Adjustment of biaxial strain in the (010) plane to obtain a given volume per atom in AlCu (P-1)

This section determines the biaxial strain in the (010) plane at which the volume per atom of AlCu (P-1) reaches 13.987 Å³, within 0.030 Å³. The question is answered by calculations with PBEsol in SIESTA. Only the settings 0, +0.8, +1.6 and +2.4 % are accessible to calculation.

The first run, at +1.6 %, gives 14.053 Å³. The result so far is too high. The relation that stretching a crystal usually gives it more volume determines the side on which the search continues, and the calculation at 0 % yields 13.757 Å³. The target is enclosed by the values obtained at 0 % and +1.6 %. A run at +0.8 %, situated between the two, produces 13.906 Å³. No available setting reproduces the target of 13.987 Å³ within the tolerance. It lies between the results for the neighbouring settings +0.8 % and +1.6 %, of which +1.6 % comes closer, giving 14.053 Å³. A straight line through the two results reaches the target at approximately +1.24 %.